### Volume per atom among crystals that contain boron

We looked for a crystal among 14 crystals that contain boron whose volume per atom is 12.76 Å³, with a tolerance of 0.50 Å³. Each candidate was calculated in turn with PBE in VASP.

Here is the mean atomic mass of each candidate, which is known before the search starts.

```
candidate      structure  mean atomic mass (u)
CaFe4B4           P4_2/n                 34.08
Lu2CoNi2B6          Cmmm                 53.74
Er2Ni21B6          Fm-3m                 56.27
Sc3BN4            I4/mmm                 25.21
TbCrB2              Imma                 58.14
Fe2Ir3B           P4_332                116.53
Al3B3Bi2SbAs3         Cm                 73.16
In5BN6              Pmm2                 55.75
TmCr2B            P6_222                 70.93
MnFe2CoB2             Cm                 41.20
Al3Ga2BAs6          P3m1                 56.73
Fe5SiB2           I4/mcm                 41.12
Zn2Co6BN          P4/mmm                 50.92
ZrRu3B2           P6/mmm                 69.34
```

Among crystals that contain boron, earlier results show that a larger volume per atom is mostly found where the mean atomic mass is higher. This guided our choice.

First we calculated Fe5SiB2: 9.76 Å³. This is too low, so next we tried a crystal with a higher mean atomic mass: Er2Ni21B6, whose mean atomic mass is 56.27 u. It gives 10.37 Å³. A straight line through the last two results puts the target at a mean atomic mass of about 115.63 u. Of the candidates left, Fe2Ir3B comes nearest (116.53 u), and it gives 12.72 Å³. This crystal fits the target of 12.76 Å³, and the search ends after three runs.